Finding the pressure at which AuSbS2 (P3m1) reaches a target lattice parameter c

To find the pressure that gives AuSbS2 (P3m1) a lattice parameter c of 5.808 Å (within 0.005 Å), I ran a series of PBEsol calculations in GPAW. Runs can be set up at 0, 0.5, 1 and 2 GPa, but not at any setting other than these.

Starting at 0 GPa, the calculation gives 5.862 Å. So far the result is too high, and because pressure usually shortens the lattice parameters, the search moves to 1 GPa. That run gives 5.808 Å. That counts as a match for the target, and the search is finished after two runs.